# Searching films with (010) faces for a given ionisation energy

The candidates are 14 films with (010) faces. The goal is an ionisation energy of 6.8 eV, within 0.2 eV. Each candidate is calculated separately with revPBE in GPAW 26.7.0. Structure relaxation was done in a separate step with PBEsol. The following table lists the band gap of each candidate. These values come from earlier calculations.

```
candidate           crystal structure    film  band gap (eV)
MgZn2O3(010)                     Imm2  19.4 Å            1.6
Ga5As3P2(010)                      Cm   3.9 Å            1.8
Al3Ga2AsP4(010)                    Cm   7.8 Å            1.3
YNbO4(010)                       P2/c  10.8 Å            3.2
Al3As2P(010)                       Cc  17.9 Å            1.0
Ge3Sn3Te3SeS2(010)                 Cm  12.4 Å            0.8
Na2CuF4(010)                   P2_1/c  13.8 Å            1.1
Li2PdO2(010)                     Immm   7.6 Å            1.1
Li2AgCl3(010)                    Immm   7.9 Å            3.2
SiO2(010)                      Pna2_1  10.6 Å            4.0
HfO2(010)                      P2_1/c  10.3 Å            1.7
Ga2InP3(010)                     Imm2   5.9 Å            0.3
Al3SbAsP(010)                      Cm   8.2 Å            1.1
TiGeO4(010)                      Cmmm  12.9 Å            1.4
```

In earlier results for films with (010) faces, the band gap and the ionisation energy mostly rise together. Candidates with a larger band gap are therefore expected to have a higher ionisation energy. This guides the choice. The search begins with Ga5As3P2(010), which gives an ionisation energy of 5.2 eV. The result lies below the target. The search moves to a larger band gap. The next candidate is YNbO4(010), with 3.2 eV. It yields 6.9 eV. This crystal is the one that was looked for. The search ends here.